Calculations with SIESTA 5.4.2 at the PBE level were used to find the share of K replaced by Na for which the volume per atom of K3Au3Sb2 (R-3m) lies within 0.2 Å³ of 30.5 Å³. Only a fixed set of settings could be run, namely 0, 33.3, 66.7 and 100 %.

At 33.3 %, the first calculation yielded 29.4 Å³. The value was too low. Since one run alone does not indicate the direction, a second run followed at 100 %, giving 25.4 Å³. A linear estimate from the last two results puts the target near 15 %. I used the closest available setting, 0 %, which gave 30.4 Å³. This falls within the tolerance, and the search was complete.